The biaxial strain in the (001) plane at which K3Sb (Fm-3m) attains a given mean nearest-neighbour distance

The task is to find the biaxial strain in the (001) plane that brings the mean nearest-neighbour distance of K3Sb (Fm-3m) to 3.6602 Å, within 0.0020 Å, with PET-OMAD-S calculations in UPET. Runs could be performed at 0, +1.2, +2.4 and +3.6 % and at no other settings.

The first run, at 0 %, gives 3.6290 Å. It is known that stretching a crystal usually moves its atoms apart. As the current value is too low, the next run uses +2.4 % and gives 3.6493 Å. By a linear estimate from the last two runs, the target lies at about +3.7 %. The nearest setting, +3.6 %, yields 3.6607 Å. The search thus ends after three runs, the target of 3.6602 Å being met within the tolerance.